Search for a target surface energy among films with (11-20) faces

Using PET-MAD-S 1.6 in UPET, the surface energy of 12 films with (11-20) faces is calculated one candidate at a time until one lies within 0.08 J/m² of 0.43 J/m².

The table below lists the mean nearest-neighbour distance of each candidate from earlier calculations.

| candidate | crystal structure | film | mean nearest-neighbour distance (Å) |
|---|---|---|---|
| Zn3BeSeS3(11-20) | R3m | 9.4 Å | 2.223 |
| Ge3C(11-20) | P3m1 | 7.3 Å | 2.071 |
| AlGa2SbP2(11-20) | P3m1 | 4.1 Å | 2.353 |
| SnPb2Se2S(11-20) | P3m1 | 4.3 Å | 2.715 |
| WMoN(11-20) | R3m | 4.3 Å | 1.957 |
| MgCdSe2(11-20) | P3m1 | 6.5 Å | 2.547 |
| Zn3Te2Se(11-20) | P3m1 | 4.2 Å | 2.479 |
| Y4CdAs4S(11-20) | R3m | 4.5 Å | 2.728 |
| BaPtSb(11-20) | P-6m2 | 9.2 Å | 2.867 |
| In2PN(11-20) | P3m1 | 7.6 Å | 2.203 |
| GaAlN2(11-20) | P3m1 | 4.7 Å | 1.836 |
| MgZn2Te3(11-20) | P3m1 | 8.7 Å | 2.629 |

For films with (11-20) faces, earlier results indicate that the surface energy is mostly lower where the mean nearest-neighbour distance is larger. The choice of candidates follows this.

1. The first candidate is Y4CdAs4S(11-20), with a surface energy of 0.22 J/m².
2. The value is too low, so we turn to MgZn2Te3(11-20), whose mean nearest-neighbour distance is smaller at 2.629 Å. Its result is 0.34 J/m².
3. A straight line through the last two results puts the target at a mean nearest-neighbour distance of about 2.555 Å. Of the remaining candidates, MgCdSe2(11-20) comes nearest (2.547 Å) and gives 0.45 J/m².

The crystal matches the target value 0.43 J/m² within the tolerance, which ends the search.